We want to find the strain along [111] under uniaxial stress at which the mean nearest-neighbour distance of AlP (zinc blende) reaches 2.3709 Å, within 0.0007 Å. To answer this, we run PET-OMAD-S calculations in UPET 0.3.1. Calculations can be run only at the settings -1, 0, +1 and +2 %.

A first run at 0 % gives a value of 2.3688 Å.

We know that stretching a crystal usually moves its atoms apart. With the current value too low, this points to +1 % as the next setting, and the run there gives 2.3706 Å.

That lies close enough to the target of 2.3709 Å, and the search is complete after two runs.